The goal is a mean nearest-neighbour distance of 2.3459 Å for Na2SeO (P-6m2), within 0.0060 Å. We vary the pressure and calculate each setting with PBE in VASP. Only 0, 2.5, 5 and 10 GPa are available as settings for the runs.

We begin with 0 GPa, which gives 2.3919 Å. The current value is too high. Physics tells us that pressure usually brings the atoms closer together. On that basis we pick 2.5 GPa next and get 2.3491 Å. This lies within the tolerance, so the search stops here after two runs.